# Search for a target shear modulus among crystals that contain vanadium

This section identifies which of 13 crystals that contain vanadium has a shear modulus of 70.7 GPa, within 5.0 GPa. The shear modulus is calculated for one candidate at a time with PET-OMat-S in UPET.

From earlier calculations, the candidates have the following values of formation energy.

```
candidate,structure,formation energy (eV/atom)
Y3V3Tl2C2,P-4m2,-0.100
Ti3VWC5,R3m,-0.637
VHI,P6_3/mmc,0.075
TiTaVB3,Imm2,-0.481
ScVSi2,Pmc2_1,-0.534
Ti4VC5,R-3m,-0.799
NbVW2Si4Ge4,Pmma,-0.198
VWSi4,Amm2,-0.193
VFe5Co4,P4/mmm,-0.061
HfV2WN2,P4mm,-0.754
VMoN2,R-3m,-0.601
TaVGe2,R-3m,0.088
TiV3Co4Si4,Pm,-0.650
```

In earlier work on crystals that contain vanadium, crystals with a higher formation energy were mostly found to have a lower shear modulus. The search uses this tendency to select candidates.

1. The search begins with TiTaVB3, whose shear modulus comes out as 107.1 GPa.
2. The value lies above the target. The search therefore moves to VWSi4, with a higher formation energy of −0.193 eV/atom, and obtains 96.7 GPa.
3. A result above the target calls for a crystal with a higher formation energy. The next candidate, VFe5Co4 (−0.061 eV/atom), gives 73.1 GPa.

This crystal thus meets the target of 70.7 GPa within the tolerance and ends the search after three runs.